**Finding the share of Sn replaced by C at which Si5Sn3 (P-43m) reaches a target volume per atom**

The question is which share of Sn replaced by C gives Si5Sn3 (P-43m) a volume per atom of 14.44 Å³, with a tolerance of 0.60 Å³. PBEsol calculations in GPAW settle it. Runs are restricted to 0, 33.3, 66.7 and 100 %, and the search is confined to these settings.

First, 66.7 %: the run gives 15.64 Å³. That lies above the target. To find the direction, a second run is made at 0 %, and it gives 25.00 Å³.

The last step went the wrong way, so 100 %, on the other side, comes next. It gives 12.53 Å³. Between the adjacent settings 66.7 % and 100 % the result crosses 14.44 Å³, but neither lands within the tolerance, so no available setting fits. The nearest result is 15.64 Å³, from 66.7 %. A straight line through both results meets the target at roughly 80 %.